Goal for InN (wurtzite): find the strain along [1-100] under uniaxial stress that gives a density of 6.80 g/cm³, to within 0.01 g/cm³. Runs are done in SIESTA at the PBEsol+D3 level. Calculations are limited to -1.5, 0, +1.5 and +3 %.

Starting at +3 %, the calculation gives 6.77 g/cm³. So far the value is too low. Known from physics: stretching a crystal usually lowers its density. Next run uses 0 % and gives 6.84 g/cm³. Straight-line estimate: +1.7 %. The run at +1.5 %, nearest to it, yields 6.81 g/cm³. This meets the target of 6.80 g/cm³. Search ends.